### Adjusting the pressure to obtain a chosen lattice parameter a for MgAg (CsCl type)

In this section I look for the pressure that brings the lattice parameter a of MgAg (CsCl type) to 3.168 Å, within 0.007 Å, with calculations done in GPAW at the PBEsol level. Only the settings 0, 4, 8 and 12 GPa were available for the runs.

I started with a run at 0 GPa, which gives 3.282 Å. It is known that pressure usually shortens the lattice parameters. As the current value was too high, this pointed towards 8 GPa, and that run returned 3.187 Å. Since the last change moved the value the right way but not far enough, I went further to 12 GPa, where the result is 3.151 Å. Neither 8 GPa nor 12 GPa meets the tolerance, although the target of 3.168 Å lies between their results and the two settings are neighbours. The closest result is 3.151 Å, from 12 GPa. Drawing a straight line between both results gives about 10.1 GPa for the target.